The search looked for a minimum direct gap of 2.2 eV, within 0.1 eV, among 13 crystals of space group R3m. Each candidate was calculated in turn in FLEUR MaX-R8.1 at the LDA level. The geometries used here came from an earlier relaxation with r2SCAN+D3(BJ).

Each candidate's mean atomic mass had been known before the search and is given here.

```
candidate  mean atomic mass (u)
Al2SeS                    41.25
MoSe2                     84.63
GaSe                      74.35
GaTe                      98.66
InTe                     121.21
Sb2TeSeS                  96.43
Sb2TeSe2                 105.81
AgBiPCl                   95.82
AlSe                      52.98
Ga2TeSe                   86.50
CdPbTe2                  143.70
BiSbTe3                  142.71
GaS                       50.89
```

Among crystals of space group R3m, a higher mean atomic mass had mostly gone with a smaller minimum direct gap in earlier results. The choice was guided by this.

MoSe2 was calculated first. Its minimum direct gap was 1.5 eV.

To raise the value, GaS was calculated next, its mean atomic mass being 50.89 u and thus lower. The result was 1.5 eV.

A candidate with a lower mean atomic mass was needed because the result was too low. Al2SeS, with 41.25 u, gave 2.2 eV.

As this crystal met the target of 2.2 eV, it was taken as the result of the search.